**Screening crystals that contain magnesium for a given effective electron mass**

Using GPAW with PW91, we calculate the effective electron mass of 11 crystals that contain magnesium one at a time, until one reaches 1.30 mₑ within 0.02 mₑ. Before these calculations, the structures were relaxed with a different method, PBE.

The table below summarizes the minimum direct gap of each candidate, taken from earlier calculations.

```json
[
  {"candidate": "BaSr2MgSn2O8 (P-3m1)", "minimum direct gap (eV)": 2.2},
  {"candidate": "MgCO3 (R-3c)", "minimum direct gap (eV)": 5.6},
  {"candidate": "BaSr2MgGe2O8 (P-3m1)", "minimum direct gap (eV)": 3.8},
  {"candidate": "Mg2Zn2SeS3 (Amm2)", "minimum direct gap (eV)": 2.1},
  {"candidate": "MgCdPb2O4 (Pm)", "minimum direct gap (eV)": 2.1},
  {"candidate": "Mg3CdHg2Te6 (Pm)", "minimum direct gap (eV)": 0.5},
  {"candidate": "MgCdSn2O6 (R3)", "minimum direct gap (eV)": 1.7},
  {"candidate": "Mg3Zn4CdO8 (Pm)", "minimum direct gap (eV)": 1.3},
  {"candidate": "Mg4Al6SO12 (I-43m)", "minimum direct gap (eV)": 4.1},
  {"candidate": "Mg2Zn3Hg3S8 (P3m1)", "minimum direct gap (eV)": 0.4},
  {"candidate": "MgZn2Hg3S6 (P3m1)", "minimum direct gap (eV)": 0.3}
]
```

The choice is guided by what earlier results show for crystals that contain magnesium. Within this group, a larger minimum direct gap mostly comes with a larger effective electron mass. Our starting candidate is MgCdSn2O6. Its effective electron mass turns out to be 0.22 mₑ. We are below the target, and a crystal with a larger minimum direct gap comes next: MgCO3, at 5.6 eV. Its result is 1.31 mₑ. This is close enough to the target, so we have found the crystal in question.